Target mean nearest-neighbour distance for FeCo5 (P2/m): search over shear strain between [010] and [001]

Goal: a mean nearest-neighbour distance of 2.4324 Å for FeCo5 (P2/m), within 0.0020 Å, by varying the shear strain between [010] and [001]. All runs use PBEsol in VASP 6.6.1. Runs are possible only at 0, +1.2, +2.4 and +3.6 %.

The search starts at +3.6 % with a result of 2.4176 Å.
The value from the first run, made at an end of the range, is too low. The settings left all lie on one side. The next run uses +2.4 % and yields 2.4283 Å.
The last step moved toward the target without reaching it. At +1.2 %, further on, the result is 2.4377 Å.
The search ends without a match: the results for +1.2 % and +2.4 %, adjacent settings, lie on either side of 2.4324 Å, yet both miss the tolerance. +2.4 % comes closest, giving 2.4283 Å. Interpolating linearly between them gives about +1.9 %.